Control of the lattice parameter a of Si2GeO6 (C222) by pressure

We determine, with PBEsol in VASP 6.6.1, the pressure at which Si2GeO6 (C222) attains a lattice parameter a of 5.0828 Å to within 0.0060 Å. The accessible settings are restricted to 0, 2.5, 5, 7.5 and 10 GPa.

Starting at 0 GPa gives 5.1428 Å. The result so far is too high. Given that pressure usually shortens the lattice parameters, 2.5 GPa is run next and yields 5.1112 Å.

A linear estimate from the last two runs points to about 4.7 GPa. We run the nearest setting, 5 GPa, and obtain 5.0814 Å. This satisfies the tolerance, and the search is complete after three runs.